# Share of Ge replaced by Si as a handle on the longitudinal speed of sound of Mg2Ge (antifluorite)

Here's a search for the share of Ge replaced by Si at which Mg2Ge (antifluorite) has a longitudinal speed of sound of 7.415 km/s (tolerance 0.090 km/s). All runs are r2SCAN, done in VASP. The calculations can only be done at 0, 25, 50, 75 and 100 %. Any answer has to come from that set.

Starting at 100 %, the result is 7.980 km/s. That first value was too high, and because it came from the setting at the edge of the range, there's just one direction left to try. 50 % came next and gave 6.983 km/s. Drawing a straight line through the last two results puts the target at roughly 72 %. The closest available setting, 75 %, gives 7.437 km/s. That sits within the tolerance of the target, so no further runs are needed. Total: three runs.